**Dependence of the effective hole mass of WMo3S8 (P-6m2) on biaxial strain in the (0001) plane**

For WMo3S8 (P-6m2), the biaxial strain in the (0001) plane is sought that gives an effective hole mass of 0.728 mₑ to within 0.006 mₑ. Each setting is evaluated with PBE+D3(BJ) in VASP. Because the runs were restricted to -1, -0.5, 0, +0.5 and +1 %, intermediate settings are not considered here.

The first run, at 0 %, gives 0.717 mₑ. This is below the target, and a single run does not show in which direction to move, so a second run is made at -1 %. It gives 0.771 mₑ. Since the results at -1 % and 0 % bracket the target, -0.5 %, which lies between them, is tried next and yields 0.747 mₑ. The target 0.728 mₑ falls between the results for -0.5 % and 0 %, which are adjacent settings. Both miss the tolerance. Closest: 0 %, at 0.717 mₑ. A straight line between the two results crosses the target near -0.18 %.

Listed in the table that follows are all of the runs discussed above, from first to last.

```
strain (%)  hole mass (mₑ)
0                    0.717
-1                   0.771
-0.5                 0.747
```